### Finding the biaxial strain in the (0001) plane that gives SiC (P6_3mc) a chosen density

The task is to find the biaxial strain in the (0001) plane at which SiC (P6_3mc) has a density of 3.260 g/cm³, within 0.009 g/cm³, using PBE in VASP. Calculations are available only at -1.5, -0.75, 0, +0.75 and +1.5 %.

The first run, at 0 %, gives 3.171 g/cm³. The value so far is too low. Since stretching a crystal usually lowers its density, the next setting is -0.75 %, which gives 3.215 g/cm³. By a straight line through the last two points the target lies at about -1.52 %. The run at -1.5 %, nearest to it, gives 3.259 g/cm³. This meets the target of 3.260 g/cm³ within the tolerance after three runs.